Which pressure puts the lattice parameter c of GeSb2Te4 (I-4m2) where I want it

Goal: a lattice parameter c of 11.78 Å for GeSb2Te4 (I-4m2), within 0.01 Å, by tuning the pressure. Calculations: PBEsol in VASP 6.6.1. I can only run the calculations at 0, 0.5, 1 and 2 GPa.

I started at 0 GPa and got 11.88 Å. The current value is too high, and pressure usually shortens the lattice parameters. That points me to 0.5 GPa, which came out at 11.82 Å. Drawing a straight line through the last two points puts the target near 0.83 GPa. At 1 GPa, the nearest available, the result is 11.78 Å. Good enough: the result is within tolerance, and I made three runs in total.